To find the biaxial strain in the (010) plane at which Hf2MnAl2Mo (Amm2) attains a volume per atom of 17.007 Å³, within 0.030 Å³, we performed a series of PBE calculations with VASP. Since runs are possible only at -1, 0, +1 and +2 %, the answer is restricted to these values.

An initial calculation at 0 % yields 16.771 Å³. It is known that stretching a crystal usually gives it more volume. As the current result was too low, this pointed to +2 % as the next setting, and the run there gave 17.210 Å³.

The straight line defined by the last two results crosses the target at approximately +1.1 %, so the next run was made at +1 %, the nearest available setting. It yields 16.987 Å³. This value lies within the tolerance, so the search was complete after three runs.